We calculate the minimum direct gap of 11 crystals that contain oxygen with B3LYP in Quantum ESPRESSO 7.5, one candidate at a time, until one comes within 0.050 eV of 4.165 eV. The structures used here were relaxed beforehand with PBE. We already have the mean atomic mass of all candidates. Here it is:

```
candidate         structure  mean atomic mass (u)
NaNbO3                  R3m                  32.8
Sc2Ti2O7              Fd-3m                  27.1
LaYO3                  P3m1                  55.2
YCrO3                  R-3c                  37.8
SrZrO3     cubic perovskite                  45.4
KNbO3                   R3m                  36.0
SrTiO3                 Amm2                  36.7
LiNbO3                  R3m                  29.6
La2Ti2O7              Fd-3m                  44.1
BaZrO3     cubic perovskite                  55.3
TiO2                   Pbca                  26.6
```

Previous results for crystals that contain oxygen show minimum direct gap mostly increasing with mean atomic mass, so the candidates are chosen with that in mind.

For SrTiO3, the first candidate, we get 4.356 eV. Too high, so we pick a candidate with a lower mean atomic mass. NaNbO3 has 32.8 u and gives 5.127 eV. The result for NaNbO3 moved away from the target, against the rule of thumb, so mean atomic mass is clearly not the only thing that matters. We need to come down, so we try TiO2, whose mean atomic mass of 26.6 u is lower. The calculation gives 4.144 eV. This crystal meets the target within the tolerance. The search took three runs in total.